We look for the thickness of a film with (111) faces that brings the ionisation energy of Mg2Ge (antifluorite) to 3.31 eV (tolerance 0.01 eV), calculating with PW91 in VASP 6.6.1. The crystal structures were relaxed beforehand with PBE. Runs are restricted to 3.7, 7.4, 11.1 and 14.8 Å, and no other settings can be requested.

A first run at 3.7 Å yields 3.56 eV.

11.1 Å is tried next and gives 3.35 eV. It was the only direction left, because the first run used an extreme setting and its value was too high.

The change was in the right direction but too small. A run at 14.8 Å yields 3.31 eV.

The result lies within the tolerance, and the search ends after three runs.